One candidate at a time, WC runs in SIESTA look for a crystal among 10 crystals that contain aluminium with a minimum direct gap of 2.66 eV, within 0.10 eV.

Earlier calculations give the mean nearest-neighbour distance of each candidate:

```
candidate      structure  mean nearest-neighbour distance (Å)
ScAlO3               R-3                               1.9254
Al2SbP              P3m1                               2.4625
ZnAl6SiN8             Pm                               1.8531
ScAlGaInSe6           R3                               2.5888
TaAlO4              Cmmm                               1.9446
Al2GaInSbAsP2         Pm                               2.4574
AlBiO3               R3c                               2.0008
AlIn3P4            P-43m                               2.4584
ScAlO3            I4/mcm                               1.9130
InAlN2              R-3m                               2.1533
```

Since a larger mean nearest-neighbour distance has mostly meant a smaller minimum direct gap for crystals that contain aluminium in earlier results, the next candidate is picked by its mean nearest-neighbour distance. Al2GaInSbAsP2 comes first. Its minimum direct gap is 0.24 eV. To go up, the next choice is TaAlO4, whose mean nearest-neighbour distance of 1.9446 Å is smaller. It gives 1.77 eV. Since the result falls short of the target, the next candidate is chosen with a smaller mean nearest-neighbour distance. This is ZnAl6SiN8, with a mean nearest-neighbour distance of 1.8531 Å, and its calculation yields 2.82 eV. The linear estimate from the last two results is a mean nearest-neighbour distance of about 1.8670 Å. The closest remaining candidate is ScAlO3 (I4/mcm), at 1.9130 Å: 2.70 eV. The result meets the target of 2.66 eV, which ends the search with this crystal.